The biaxial strain in the (100) plane is varied until the mean nearest-neighbour distance of SiGe7 (Pmm2) equals 2.456 Å to within 0.004 Å. Each run is a calculation with Tersoff in LAMMPS. The set of admissible settings is restricted to -3, -1.5, 0, +1.5 and +3 %.

A first calculation is carried out at -1.5 %. It gives 2.402 Å. The present value is too low. As stretching a crystal usually moves its atoms apart, the appropriate next setting is 0 %. The calculation at this setting gives 2.426 Å. A linear estimate based on the last two results places the target near +1.9 %. The run is made at the closest available setting, +1.5 %, and yields 2.441 Å. The straight line through the two latest results crosses the target at about +3.0 %. Accordingly, the next run is made at +3 %, the closest available setting. It gives 2.456 Å. The result matches the target within the tolerance, and the workflow stops after four runs.